# Screening cerium-doped crystals for a given substitution energy

This brief looks among 10 cerium-doped crystals for one with a substitution energy of 1.760 eV, with a tolerance of 0.300 eV. Runs use PET-OMat-S in UPET 0.3.1, one candidate at a time.

Earlier calculations give the change in volume per atom of each candidate:

| candidate | crystal structure | defect | change in volume (%) |
|---|---|---|---|
| In2O3 | R-3c | Ce-doped, cell of 30 atoms | 2.2 |
| Si2GeN4 | Pm | Ce-doped, cell of 28 atoms | 6.1 |
| SiGeSnN4 | P2_1/m | Ce-doped, cell of 28 atoms | 2.1 |
| Al3InO6 | R3 | Ce-doped, cell of 40 atoms | 5.9 |
| HfSi5N8 | Pm | Ce-doped, cell of 42 atoms | 3.6 |
| LaAuPb | P6_3mc | Ce-doped, cell of 24 atoms | 0.1 |
| HfO2 | P2_1/c | Ce-doped, cell of 24 atoms | 3.3 |
| ScInO3 | R3c | Ce-doped, cell of 40 atoms | 1.0 |
| LaAgO2 | R-3m | Ce-doped, cell of 28 atoms | -1.3 |
| Si3N4 | P6_3/m | Ce-doped, cell of 28 atoms | 6.6 |

Among cerium-doped crystals, a larger change in volume per atom has mostly gone with a higher substitution energy in earlier results. This guides which candidate I try next.

1. I start with Ce-doped Si3N4, which gives 2.689 eV.
2. Too high. I pick Ce-doped Al3InO6, with a smaller change in volume per atom of 5.9 %, and get 1.715 eV.

This crystal meets the target, which ends the search after two runs.